The pressure is adjusted until the band gap of PbTiO3 (P4mm) lies within 0.01 eV of 2.89 eV. Each run uses GLLB-SC as implemented in GPAW. The crystal structures had been relaxed with PBEsol before these calculations. Each calculation must use one of the settings 0, 5, 10 and 15 GPa. Settings outside this list are not available.

A first calculation is made at 0 GPa. It yields 3.13 eV.

The first run was made at an extreme setting. Its result was too high. This left only the settings on one side as candidates. The next choice was 10 GPa, which gave 2.94 eV.

The last step went the right way but not far enough. The next run is at 15 GPa, further on. It gives 2.89 eV.

The target was 2.89 eV, and this result lies within the tolerance. The search therefore ends.